The formation energy of 12 crystals that contain calcium is not yet known. One with −1.41 eV/atom, within 0.10 eV/atom, is wanted. They are calculated one at a time with SCAN in VASP 6.6.1. Earlier calculations give the volume per atom for each candidate. They are listed below.

\begin{tabular}{lr}
\hline
candidate & volume per atom (Å³) \\
\hline
Sr2CaTe3 (P-3m1) & 35.886 \\
CsCaBr3 (cubic perovskite) & 36.887 \\
Ca3ZnO (Pm-3m) & 22.146 \\
CaSiN2 (I-42d) & 11.967 \\
SrCaTi2O6 (Fm-3m) & 11.674 \\
Ca2TiNbO6 (P4/mmm) & 12.121 \\
CaCo2S4 (spinel) & 18.447 \\
Ca6SiGeN2 (Fm-3m) & 21.948 \\
SrCaZr2O6 (Fm-3m) & 14.056 \\
Ca2TaBiO6 (C2/m) & 13.880 \\
Sr2CaO3 (P-3m1) & 15.983 \\
Ca2MgSbN (P4/mmm) & 20.649 \\
\hline
\end{tabular}

Among crystals that contain calcium, those with a larger volume per atom mostly have a higher formation energy. Earlier results show this. The search uses it.

1. First comes Ca2TiNbO6, with a formation energy of −3.28 eV/atom.
2. The result is below the target, so a crystal with a larger volume per atom comes next. This is Ca3ZnO, with 22.146 Å³. Its result is −1.36 eV/atom.

This crystal is the one sought. No further candidates need checking.